The aim of this search is to find which of 11 single layers has an ionisation energy of 8.579 eV, within 0.100 eV. The ionisation energy is calculated with r2SCAN+D3(BJ) in GPAW 26.7.0 for one candidate at a time. The crystal structures used here had been relaxed beforehand with PBE+D3(BJ).

Earlier calculations give the band gap for each candidate, as shown in the following table.

| candidate | band gap (eV) |
|---|---|
| GaSe | 2.5 |
| HgSnSe2 | 1.6 |
| InCuTe2 | 1.2 |
| SnO2 | 3.3 |
| CaCl2 | 6.4 |
| In2S3 | 1.4 |
| ZnCl2 | 5.0 |
| Bi2Te2Se | 1.2 |
| Bi2Se3 | 1.3 |
| Sb2S3 | 1.0 |
| GeSnSe2S2 | 0.5 |

Among single layers, earlier results show that those with a larger band gap mostly also have a higher ionisation energy. This trend guided the choice of candidates.

1. Starting with HgSnSe2, the calculated ionisation energy is 5.816 eV.
2. This is too low, so a crystal with a larger band gap is tried next: ZnCl2, whose band gap is 5.0 eV. It gives 8.119 eV.
3. A straight line through the last two results puts the target at a band gap of about 5.7 eV. Of the remaining candidates, CaCl2 comes nearest, with 6.4 eV, and it gives 8.618 eV.

This crystal is therefore the one that was sought, found after three runs.